Which of 12 crystals of four elements has a minimum direct gap of 5.022 eV, within 0.100 eV? To answer this, candidates are calculated one after another with r2SCAN+rVV10 in VASP.

Below, the table lists the mean atomic mass of each candidate, which is already known.

| candidate | structure | mean atomic mass (u) |
|---|---|---|
| LuMgNO | P4/mmm | 57.32 |
| Cs2CaH2Cl2 | P4/mmm | 54.12 |
| KHf2BiO6 | Fm-3m | 70.11 |
| Sc2AlInN4 | Cmmm | 35.97 |
| Al4GaInN6 | P3m1 | 31.38 |
| WMoTe2S2 | P3m1 | 99.85 |
| Ag2PbPI | P3m1 | 116.16 |
| GeSnSe2S2 | P2/m | 68.90 |
| ZrHf3Te2Se6 | Pm | 112.98 |
| AlGa2BN4 | P3m1 | 29.16 |
| Sr2HfTiO6 | P4/mmm | 49.76 |
| RbMgBO3 | P6_3/mmc | 28.10 |

Among crystals of four elements, a higher mean atomic mass has mostly come with a smaller minimum direct gap in earlier results. The search used this to decide which candidate to try.

1. Cs2CaH2Cl2 is calculated first, with a result of 4.344 eV.
2. This is too low, so a crystal with a lower mean atomic mass is next: Al4GaInN6, whose mean atomic mass is 31.38 u. It gives 1.834 eV.
3. Against the rule of thumb, Al4GaInN6 gives a result further from the target. The mean atomic mass alone therefore does not decide the outcome, and the search goes on. Since the value is too low, the next candidate is RbMgBO3, with a lower mean atomic mass of 28.10 u. Its result is 4.985 eV.

This is within the tolerance, and the search ended after three runs with this crystal.